**How to tune the lattice parameter c of Si3Ge (R3m) through the pressure**

For Si3Ge (R3m), we want to find the pressure at which the lattice parameter c comes to 18.9038 Å, within 0.0100 Å. We answer this with calculations using PBEsol in GPAW 26.7.0. We cannot choose any setting we like here. The only ones we can run are 0, 1, 2, 3 and 4 GPa.

The search starts at 0 GPa, where the result is 19.0348 Å.

At this point the result is too high. Here a basic fact helps us: pressure usually shortens the lattice parameters. Following it, we choose 2 GPa for the next run and obtain 18.8968 Å.

This is within the tolerance, so we stop. In total the search needed two runs.